Our goal here is a volume per atom of 9.99 Å³ for Ta2VN3 (P-6), within 0.02 Å³. We vary the biaxial strain in the (0001) plane and calculate each setting with LDA in VASP. We can only run calculations at -2.25, -1.5, -0.75 and 0 %, so those are the settings we have to work with.

Running first at 0 %, we get 10.34 Å³. Right now we are too high. Here the physics helps: stretching a crystal usually gives it more volume. That points us to -1.5 %, which gives 10.11 Å³. A straight line through the last two runs hits the target at about -2.28 %. The nearest setting we can use is -2.25 %, and it gives 9.99 Å³. We are within the tolerance now, so we can stop. In total it takes three runs.

The table below lists every run from above, in the order we ran them.

```
strain (%)	volume per atom (Å³)
0	10.34
-1.5	10.11
-2.25	9.99
```